Finding the share of Cd replaced by Zn that gives Cd4TeSe2S (Pmm2) a target band gap

We look for the share of Cd replaced by Zn at which Cd4TeSe2S (Pmm2) has a band gap of 1.26 eV, within 0.02 eV, using HSE06+D3(BJ) calculations in VASP. All structures were taken after a relaxation with r2SCAN. Calculations are available only at the following settings: 0, 25, 50, 75 and 100 %.

A first calculation at 100 % yields 2.01 eV. Starting at an extreme setting gave a value above the target. The remaining candidates therefore all lie on one side, and 75 % is tried next. The result is 1.87 eV. The direction was right, the step too small. A run at 50 %, further on, gives 1.60 eV. Drawing a straight line through the last two results puts the target near 19 %. At the nearest setting, 25 %, the result is 1.31 eV. Moving further in the same direction, to 0 %, gives 1.27 eV. This lies within the tolerance of the target, so the search ends after five runs.